# Which of the single layers that contain bromine has the wanted minimum direct gap?

To find which of 14 single layers that contain bromine has a minimum direct gap of 1.695 eV within 0.080 eV, we run PBEsol calculations in GPAW, one candidate at a time.

From earlier calculations, we have the following values of mean nearest-neighbour distance for the candidates.

```
candidate   mean nearest-neighbour distance (Å)
Mg2Br3F                                    2.47
BiSbBr6                                    2.82
Zr4BrN4Cl3                                 2.29
CuBr                                       2.45
ZrHfP2Br2                                  2.60
PbIBr                                      3.09
CdGeBr6                                    2.53
LuNbBr2N2                                  2.28
MgBr2                                      2.67
CaGeBr5Cl                                  2.48
Mg2PbBr6                                   2.71
Sn4BrN4Cl3                                 2.29
CdIBr                                      2.85
CaZnBr4                                    2.67
```

For single layers that contain bromine, a larger mean nearest-neighbour distance has mostly gone along with a larger minimum direct gap in earlier results. That trend guides which candidate to try.

We begin with LuNbBr2N2, whose minimum direct gap comes out as 0.778 eV. Too low, so a larger mean nearest-neighbour distance is called for. The next choice is CaGeBr5Cl, at 2.48 Å, and it yields 1.825 eV. The last two results, joined by a straight line, suggest a mean nearest-neighbour distance of about 2.46 Å. The closest remaining match is CuBr, with 2.45 Å, giving 1.646 eV. That settles it: this is the crystal the search set out to find.